At which biaxial strain in the (001) plane does the density of SrCa2F6 (I4/mmm) reach 3.452 g/cm³, within 0.010 g/cm³? Calculations with PBE in the unnamed plane-wave code answer this. The available settings are limited to -2, -1, 0, +1 and +2 %.

Starting at −2 % gives a value of 3.599 g/cm³. So far the value was too high. The next setting, −1 %, lies on the side indicated by the fact that stretching a crystal usually lowers its density. Its result was 3.548 g/cm³. A linear estimate from the last two results puts the target near +0.9 %. The closest setting is +1 %, which gives 3.447 g/cm³. The target of 3.452 g/cm³ is met within the tolerance, and the search is complete.